**Biaxial strain in the (001) plane required for a given strain normal to the plane of ScIn3 (Cu3Au type)**

The aim is to find the biaxial strain in the (001) plane at which ScIn3 (Cu3Au type) has a strain normal to the plane of 1.001 %, within 0.200 %. The strain normal to the plane is calculated with PET-MAD-S 1.6 in UPET. Runs are possible only at the following settings: -2, -1, +1 and +2 %.

Starting point: -2 %, with a result of 2.097 %. The current value is too high. Since a crystal that is stretched in a plane usually gets thinner across it, the next run moves to +1 %, which gives -1.011 %. The last two runs define a straight line that meets the target at about -0.9 %. At -1 %, the nearest setting available, the result is 1.043 %. The result matches 1.001 % within the tolerance. The search ends here.